Using VASP with rVV10, we vary the biaxial strain in the (0001) plane for WS2 (P6_3/mmc) until its density comes to 7.56 g/cm³, within 0.03 g/cm³. The available runs cover -1.5, 0, +1.5 and +3 % and no other settings.

At 0 %, the first result is 7.37 g/cm³.

So far the result is too low. It is known that stretching a crystal usually lowers its density. This points to -1.5 % as the next setting, which yields 7.54 g/cm³. This is within the tolerance, so the search stops here.